The question now is which of 11 crystals that contain germanium has a bulk modulus of 65.25 GPa, to within 0.80 GPa. I calculate the bulk modulus with GFN1-xTB in tblite 0.8.0, one candidate at a time.

Earlier calculations give me the volume per atom for each candidate, as follows.

```json
[
  {"candidate": "GeC", "structure": "P3m1", "volume per atom (Å³)": 12.4},
  {"candidate": "SiGe4Sn5", "structure": "R3m", "volume per atom (Å³)": 28.5},
  {"candidate": "Si7GeSn2", "structure": "R3m", "volume per atom (Å³)": 24.0},
  {"candidate": "SiGe", "structure": "P-3m1", "volume per atom (Å³)": 23.1},
  {"candidate": "Si6Ge5Sn", "structure": "Cm", "volume per atom (Å³)": 23.6},
  {"candidate": "Ge7Sn5", "structure": "P3", "volume per atom (Å³)": 27.4},
  {"candidate": "TaSi3Ge3C", "structure": "Cm", "volume per atom (Å³)": 19.0},
  {"candidate": "Si2Ge4SnPb", "structure": "I-4", "volume per atom (Å³)": 26.1},
  {"candidate": "TaSi3Ge4", "structure": "P-4m2", "volume per atom (Å³)": 22.5},
  {"candidate": "Si3Ge2Sn3", "structure": "R3m", "volume per atom (Å³)": 26.4},
  {"candidate": "Si5Ge3Sn2", "structure": "Cm", "volume per atom (Å³)": 24.2}
]
```

Within crystals that contain germanium, earlier results point to a trend: the volume per atom and the bulk modulus mostly move in opposite directions. I choose the next candidate with this in mind. Starting with Si6Ge5Sn, I get 76.05 GPa. Since the value lies above the target, I choose a crystal with a larger volume per atom. This is Si2Ge4SnPb (26.1 Å³), which gives 69.19 GPa. From a linear estimate based on the last two results, the target should lie near a volume per atom of 27.5 Å³. The closest remaining candidate is Ge7Sn5 (27.4 Å³). It gives 65.25 GPa. This is close enough to the target of 65.25 GPa, so I stop here with this crystal after three runs.